## Reaching a set minimum direct gap in InP (zinc blende) by changing the biaxial strain in the (001) plane

For InP (zinc blende), which biaxial strain in the (001) plane brings the minimum direct gap to 0.81 eV, within 0.01 eV? We calculate it with HSE06@PBE, using GPAW. We used structures already relaxed with PBE and did not relax them again. The available runs are at -2, -1, 0, +1 and +2 % only.

At -2 % the result is 1.10 eV. The first run used an end of the available range and gave a value above the target. Only settings on one side remain, so -1 % is run next. It gives 1.08 eV. Good direction, not there yet. Going further to 0 % gives 1.06 eV.

We moved toward the target but not far enough. The next run, at +1 %, gives 0.93 eV. Fit a straight line to the last two results and the target lands at roughly +1.9 %. At +2 %, the nearest setting, we get 0.81 eV. The result matches 0.81 eV within the tolerance, which ends the search after five runs.